For TaSe5 (Cmcm), which biaxial strain in the (100) plane gives a strain normal to the plane of 0.48 %? A result within 0.05 % counts. We find out with rVV10 in the unnamed code. The calculations can be done at -1, -0.5, +0.5 and +1 %. No other settings are available.

Our first setting is +0.5 %. It gives −0.23 %.
The last value was too low. Since a crystal that is stretched in a plane usually gets thinner across it, the right move is toward −0.5 %. The result there is 0.24 %.
The linear estimate from the last two runs is about −1.01 %. The nearest setting is −1 %. There we get 0.49 %.
This is close enough to the target of 0.48 %, and we stop after three runs.